Target: an elastic constant C12 of 68.29 GPa (tolerance 0.60 GPa) for Si4PbC5 (R3m), adjusted through the share of Si replaced by Ge. Method: PET-OMat-S, UPET. Within this data set, the setting takes the values 0, 25, 50 and 100 % only.

The first run, at 100 %, gives 59.47 GPa.

An end setting was used first and its value is too low. Only one side is left to search, and 25 % comes next, with 70.24 GPa.

A straight line through the last two runs reaches the target at about 39 %. The nearest available setting is 50 %, which gives 67.97 GPa.

This meets the target within the tolerance, so the search terminates.